Aim of these runs: find the biaxial strain in the (001) plane at which the density of BN (zinc blende) comes to 3.38 g/cm³ within 0.02 g/cm³. Method: r2SCAN, program: GPAW. My calculations are restricted to -1.5, 0, +1.5 and +3 %, so the answer has to come from those runs.

Run 1, at −1.5 %, gives 3.59 g/cm³. The last result is too high, and stretching a crystal usually lowers its density. I therefore chose 0 % as the next setting. Result: 3.51 g/cm³. A straight line through the last two runs reaches the target at about +2.4 %. The nearest available setting is +3 %, which gives 3.35 g/cm³. The results at 0 % and +3 % bracket the target. I try +1.5 %, in between, and get 3.43 g/cm³. Between +1.5 % and +3 % there is no further setting to try. Their results bracket 3.38 g/cm³, but neither falls within the tolerance. I note +3 % as the closest, with 3.35 g/cm³, and a linear estimate of about +2.4 % for where 3.38 g/cm³ would be reached.